Finding the thickness of a film with (100) faces that gives Sr5TeSe4 (I4/m) a target electron affinity

You vary the thickness of a film with (100) faces for Sr5TeSe4 (I4/m) until its electron affinity comes to 2.092 eV within 0.030 eV. The calculations run in the unnamed code with PBEsol. You can run the calculation only at 5, 9.9, 14.9 and 19.9 Å.

The search begins at 9.9 Å, which gives 2.431 eV. That is too high, and one run does not show which way to go, so the second run uses 14.9 Å. It gives 2.552 eV.

Wrong direction: the next run, at 5 Å, lies on the other side and gives 2.081 eV. That meets the target within the tolerance. The search ends here, after three runs.